**Finding the thickness of a film with (311) faces at which CaF2 (fluorite) reaches a target mean nearest-neighbour distance**

The question here is at which thickness of a film with (311) faces the mean nearest-neighbour distance of CaF2 (fluorite) reaches 2.243 Å, within 0.006 Å. Calculations with SevenNet-0+D3(BJ) in SevenNet are used to answer it. Within this work, runs are possible at 6.5, 11.4, 16.3 and 21.2 Å and at no other settings.

A first run is made at 6.5 Å and gives 2.174 Å.

Because the opening run already used the outermost setting and came out too low, the search could move in one direction only. The next run used 16.3 Å, with the result 2.278 Å.

Since the results at 6.5 Å and 16.3 Å bracket the target, 11.4 Å is tried next and gives 2.246 Å.

Here the tolerance is met, and the search stops after three runs in total.